### Finding the biaxial strain in the (0001) plane that gives ScAlN2 (R-3m) a target mean nearest-neighbour distance

Goal: a mean nearest-neighbour distance of 2.1221 Å for ScAlN2 (R-3m), within 0.0020 Å, by varying the biaxial strain in the (0001) plane. All runs use CHGNet 0.3.0+D3(BJ) in the chgnet package. The available settings are -1, 0, +1 and +2 %. Runs at other settings are not possible.

Run 1 at -1 %: 2.0931 Å. The value is too low, and stretching a crystal usually moves its atoms apart. The next setting is therefore 0 %, with a result of 2.1037 Å. The linear estimate from the last two runs is about +1.7 %. The next run uses the nearest available setting, +2 %, and gives 2.1263 Å. Next run at +1 %, between 0 % and +2 %, which bracket the target. It gives 2.1146 Å. Neither of the neighbouring settings +1 % and +2 % gives a result within the tolerance, although 2.1221 Å lies between their results. The nearer result is that of +2 %, 2.1263 Å. The target would be reached at about +1.6 % on a straight line between them.